The question is which biaxial strain in the (001) plane gives ZrHfO4 (P-4m2) a maximum zone-centre phonon frequency without LO shift of 698.19 cm⁻¹, to within 3.00 cm⁻¹. I answered it with PBEsol calculations in VASP. Runs are only available at -2, -1, 0, +1 and +2 %.

First run at 0 %, result 655.96 cm⁻¹. Too low, but one run can't show which way to move. A second run at +1 %: 646.00 cm⁻¹. Wrong direction, so next is -2 % on the other side: 697.89 cm⁻¹. That meets the target of 698.19 cm⁻¹ within the tolerance, so no further runs are needed.

Full list of runs, in the order in which they were done:

```
strain (%),"max. phonon at Γ, no LO shift (cm⁻¹)"
0,655.96
1,646.00
-2,697.89
```